Suppose we need a crystal with a density of 4.1 g/cm³, within 0.2 g/cm³, from a set of 8 crystals that contain germanium. Calculations with SevenNet-0 in SevenNet 0.13.0 are done for one candidate after another. Below we list the mean atomic mass of all candidates, which is already known.

| candidate | structure | mean atomic mass (u) |
|---|---|---|
| TiGeO4 | Cmmm | 31 |
| Ti3VSi2Ge2 | Pm | 49 |
| Sc2GeTe4 | Cccm | 96 |
| Si4Ge | Cm | 37 |
| CoCuGe2 | Pmn2_1 | 67 |
| Hf3Ge3N8 | Cc | 62 |
| ZrSi3Ge2C2 | P3m1 | 43 |
| CrFeCoGe | F-43m | 60 |

Since earlier results for crystals that contain germanium show that a higher mean atomic mass mostly goes with a higher density, this trend serves as a guide in the search.

For Si4Ge, the first candidate, the result is 2.9 g/cm³. The result is too low. Following the rule of thumb, we pick Ti3VSi2Ge2, which has a higher mean atomic mass of 49 u, and obtain 5.5 g/cm³. Joining the two most recent results by a straight line, the target should lie at a mean atomic mass of roughly 43 u. We therefore try ZrSi3Ge2C2 (43 u) and obtain 4.6 g/cm³. A search of this kind can end without a result, and this one did. The rule that steered the search, together with the values already obtained, places the wanted mean atomic mass between 37 u and 43 u. None of the remaining candidates lies in that interval, and the closest result, 4.6 g/cm³, belonged to ZrSi3Ge2C2.